The goal is to find the biaxial strain in the (100) plane at which the mean nearest-neighbour distance for Hg2SeS (P-4m2) comes to 2.5327 Å, within 0.0020 Å. I ran LDA calculations in GPAW 26.7.0 at several settings. We can only run at -3.6, -2.4, -1.2 and 0 %, which means the closest match among those is the best we can report.

First run: 0 %, giving 2.5542 Å.

As the value is too high and stretching a crystal usually moves its atoms apart, the search shifts to -1.2 %. That run gave 2.5450 Å.

Going by a straight line through the previous two points, the target should be near -2.8 %. At -2.4 %, the nearest setting on offer, the result is 2.5367 Å.

The value moved towards the target without reaching it, so -3.6 %, further along, is next. It comes out at 2.5291 Å.

No setting hits the target here. -3.6 % and -2.4 % are neighbours, and 2.5327 Å lies between their results, but neither lands within the tolerance. The closest is -3.6 %, with 2.5291 Å. A straight line between the two results reaches 2.5327 Å at about -3.0 %.